Finding the biaxial strain in the (001) plane that gives MoAs (I4_1md) a chosen strain normal to the plane

For MoAs (I4_1md), the goal is a strain normal to the plane of −1.115 %, with a tolerance of 0.100 %. The setting to vary is the biaxial strain in the (001) plane, and each run is a PET-OMAD-S calculation in UPET. The available runs cover -1, -0.5, +0.5 and +1 % and nothing in between.

We start at −1 % and obtain 1.291 %.

It is known that a crystal that is stretched in a plane usually gets thinner across it. With the current value too high, the search moves to −0.5 % and obtains 0.672 %.

The last two results, joined by a straight line, suggest about +0.94 %. At +1 %, the nearest setting on offer, the value is −1.155 %.

The value meets the target of −1.115 % within the tolerance. The search is complete after three runs.

The following table collects each run described so far, from first to last.

```
strain (%)  normal strain (%)
−1                      1.291
−0.5                    0.672
1                      −1.155
```